This study searches 12 crystals that contain phosphorus for an elastic constant C13 of 55.47 GPa within 2.00 GPa. Each candidate is evaluated in turn with MACE-MPA-0 as implemented in MACE. The mean nearest-neighbour distance of each candidate, known from earlier calculations, is listed below.

| candidate | mean nearest-neighbour distance (Å) |
|---|---|
| La2PO2 (I4/mmm) | 2.56 |
| MgCu4P2 (P4_2/mnm) | 2.38 |
| AlTlAsP (P3m1) | 2.47 |
| EuZnCdP2 (P3m1) | 2.64 |
| SrIn2SbP (P6_3mc) | 2.86 |
| Mn3Cu3SbP2 (P-6) | 2.43 |
| Ga2InAs2P (I-4m2) | 2.48 |
| Zr5P3C2 (R-3m) | 2.48 |
| SrPI (I4mm) | 2.73 |
| TiNbPC (P4/mmm) | 2.33 |
| Al3AsP2 (P3m1) | 2.39 |
| AlGa4P5 (I-4) | 2.38 |

Among crystals that contain phosphorus, previous calculations show that a larger mean nearest-neighbour distance generally accompanies a lower elastic constant C13. The selection is informed by this correlation.

For the first candidate, AlTlAsP, the calculated elastic constant C13 is 42.79 GPa.

Since the result lies below the target, the next candidate should have a smaller mean nearest-neighbour distance. The choice is Al3AsP2 (2.39 Å), giving 55.10 GPa.

This crystal therefore meets the criterion of 55.47 GPa, and the search concludes after two runs.